The aim is to find, among 13 crystals that contain oxygen, a crystal whose Debye temperature is 587.9 K to within 10.0 K. Candidates were calculated one after another using SevenNet-l3i5 in SevenNet 0.13.0. The following table lists the volume per atom of each candidate, taken from earlier calculations.

| candidate | structure | volume per atom (Å³) |
|---|---|---|
| Ti3VO8 | C2/m | 10.613 |
| La2LuAlO6 | R-3 | 12.917 |
| ZnSnO3 | C2/m | 14.286 |
| ZrHfPb2O6 | P4/mmm | 14.633 |
| NaTi2BiO6 | P4/mmm | 11.863 |
| CaHf2O5 | Cmcm | 14.718 |
| YGa3Cu4O8 | C2/m | 12.380 |
| Zn4CdGeO6 | Cm | 13.708 |
| CaLaRu2O6 | Fm-3m | 12.440 |
| ScAlGa2O6 | Cm | 11.284 |
| ZrHfTi2Pb4O12 | I4mm | 14.146 |
| La2SnPbO6 | R-3 | 16.604 |
| Ba2TiTaO6 | P4/mmm | 13.746 |

Earlier results for crystals that contain oxygen show that those with a larger volume per atom mostly have a lower Debye temperature. This tendency guides the choice of the next candidate.

Starting with CaHf2O5, the result is 387.9 K. The next candidate is NaTi2BiO6, selected for its smaller volume per atom of 11.863 Å³, since the previous value was too low. Its result is 523.1 K. As the result falls short of the target, the search moves to a smaller volume per atom. The next candidate, ScAlGa2O6 (11.284 Å³), yields 582.5 K. The result falls within the tolerance, so this crystal is the one that was looked for, and the search ends after three runs.